Screening volumes per atom of crystals that contain cobalt

Using PBE in CP2K 2026.2, candidates from 12 crystals that contain cobalt are calculated one after the other until one has a volume per atom within 0.1 Å³ of 8.5 Å³.

Below, each candidate with its mean atomic mass, which is known beforehand.

| candidate | structure | mean atomic mass (u) |
|---|---|---|
| CoNiSi2 | P2_1 | 43.45 |
| TiCoRuMo | Pmmm | 75.95 |
| Co2AgMo | P4/mmm | 80.42 |
| Co2NiRuSi8 | R3m | 41.86 |
| VCoGe | P6_3/mmc | 60.84 |
| CoP2O6 | P4_2/mnm | 24.10 |
| CoNiAs2 | P-3m1 | 66.87 |
| CoRuWMo | Pmmm | 109.95 |
| Co2SbAsS2 | P2_1 | 63.11 |
| CoNi2IrSi8 | P2/m | 49.43 |
| NbCo3 | Cu3Au type | 67.43 |
| Co2SiGe | P4/mmm | 54.65 |

For crystals that contain cobalt, past results show a higher mean atomic mass usually together with a larger volume per atom. Candidates are picked accordingly. Starting with TiCoRuMo, the result is 14.0 Å³. The result lies above the target, so the search moves to a lower mean atomic mass. CoP2O6, at 24.10 u, gives 8.5 Å³. That matches the target within tolerance, and the search ends with this crystal.